Zr2HfCo6Si6 (C2/m): adjusting the biaxial strain in the (100) plane to obtain a set mean nearest-neighbour distance

The aim of this part was to find the biaxial strain in the (100) plane at which the mean nearest-neighbour distance of Zr2HfCo6Si6 (C2/m) reached 2.3876 Å, within 0.0010 Å. To answer this, calculations were run with PBE in VASP. Calculations could be done only for the settings 0, +1, +2 and +3 %, and no values between or beyond these were available.

The first run, at 0 %, gave 2.3683 Å. At this point the value was too low. From physics, stretching a crystal usually moves its atoms apart. Following this, +1 % was run next and gave 2.3779 Å. The last two runs, joined by a straight line, pointed to about +2.0 %. Since the nearest available setting was +2 %, the run was made there. It gave 2.3872 Å. As this was close enough to 2.3876 Å, the search was finished.